The question here is at which strain along [1-100] under uniaxial stress the volume per atom of ZrTiVN3 (P3m1) reaches 9.895 Å³, within 0.007 Å³. Calculations with PBEsol in Quantum ESPRESSO 7.5 answer it. One thing to be aware of is that the setting cannot be varied freely. Runs are possible at -1.6, -0.8, 0, +0.8 and +1.6 % and at no other values.

Starting at 0 %, the value is 9.820 Å³. The current result is too low, and stretching a crystal usually gives it more volume. Putting those two together, the next setting to try was +0.8 %. It gave 9.856 Å³. From the last two runs, a linear estimate gives about +1.67 %. Taking the nearest available setting, +1.6 %, the result is 9.893 Å³. Since this is within the tolerance, the search is finished, with three runs in total.